## Searching crystals of space group Pm that contain antimony for a given lattice parameter b

Candidates: 11 crystals of space group Pm that contain antimony. Target lattice parameter b: 5.71 Å, within 0.02 Å. Method: LDA in SIESTA, one candidate at a time.

Each candidate's mean atomic mass is listed below. No calculation is needed for it.

| candidate | mean atomic mass (u) |
|---|---|
| TaV2SbO10 | 40.33 |
| LiInBi7SbTe14 | 145.53 |
| LiInBiSb7Te14 | 123.73 |
| Sb4Te2SeS3 | 91.74 |
| Ge2Sb4Te7Se | 114.61 |
| Sb2TeSeS | 96.43 |
| Ga2Sb2As3P | 79.84 |
| InSb3Te6 | 124.57 |
| AlGaSbP | 62.36 |
| Pb3Sb | 185.84 |
| BiSbTe2Se | 132.98 |

The choice is guided by earlier results for crystals of space group Pm that contain antimony. There, a higher mean atomic mass usually means a larger lattice parameter b. Candidate one is LiInBiSb7Te14. Result: 4.28 Å. This undershoots. The search turns to LiInBi7SbTe14, whose mean atomic mass is higher at 145.53 u. The result is 4.35 Å. The result is too low. Next is Pb3Sb, with a higher mean atomic mass (185.84 u). It gives 5.71 Å. This is the crystal sought. The search ends.